For SrCaSn2O6 (P4/mmm), where does the maximum zone-centre phonon frequency without LO shift hit 835 cm⁻¹, to within 5 cm⁻¹, as we vary the pressure? We find out with PET-OMAD-S in UPET. What we have to work with is a fixed set of settings, namely 0, 4, 8 and 12 GPa.

We start at 0 GPa, which gives 802 cm⁻¹. An extreme setting was tried first, and its value is too low. The search therefore moves to the remaining side, starting with 4 GPa, which yields 836 cm⁻¹. So we have hit the target of 835 cm⁻¹ within the tolerance, and it took two runs in total. Between the runs, an interpolation puts the exact value of 835 cm⁻¹ at about 3.88 GPa.